### Finding the pressure that gives CO2 (Cmce) a chosen minimum direct gap

We want to know at which pressure the minimum direct gap of CO2 (Cmce) reaches 9.83 eV, within 0.02 eV. We answer this with PBE0 calculations in the unnamed plane-wave code. The atomic positions and cell shapes had already been relaxed with r2SCAN+rVV10, not with the method used for these calculations. Runs are available at 0, 0.5, 1 and 2 GPa and at no other settings.

The search opens with a run at 0.5 GPa, which gives 9.94 eV. This is too high. With a single run we cannot tell which direction to move, so a second run is made at 2 GPa. It gives 10.19 eV. From the last two results, a linear estimate places the target at roughly −0.16 GPa. The run at 0 GPa, the nearest available setting, yields 9.83 eV. That is within the tolerance, and the search stops here, after three runs in total.